The goal is a band gap of 1.6 eV, to within 0.1 eV, among 8 crystals of space group Pm-3m that contain hydrogen. Candidates are calculated one after another with PBEsol in FLEUR MaX-R8.1. The candidates and their known mean atomic mass:

| candidate | mean atomic mass (u) |
|---|---|
| Li4HCl3 | 16.9 |
| AlFe3H | 39.1 |
| Na4H3F | 14.2 |
| Na4HI3 | 59.2 |
| CsRb3H4 | 49.2 |
| Na4H3I | 27.7 |
| Cs3RbH4 | 61.0 |
| Li4H3Cl | 8.3 |

Earlier results for crystals of space group Pm-3m that contain hydrogen show that those with a higher mean atomic mass mostly have a smaller band gap. This guides the choice of candidates.

Starting with Na4H3I, the band gap comes out at 2.8 eV. The result is above the target. We move to a higher mean atomic mass and take CsRb3H4 (49.2 u), which gives 2.3 eV. Above the target. Next is Na4HI3, whose mean atomic mass is higher at 59.2 u, with a result of 2.9 eV. Against the rule of thumb, the value for Na4HI3 is further from the target. The mean atomic mass is clearly not the whole story. Since that is too high, Cs3RbH4, with a higher mean atomic mass of 61.0 u, is next. Result: 1.6 eV. This crystal is the one sought, and the search ends here.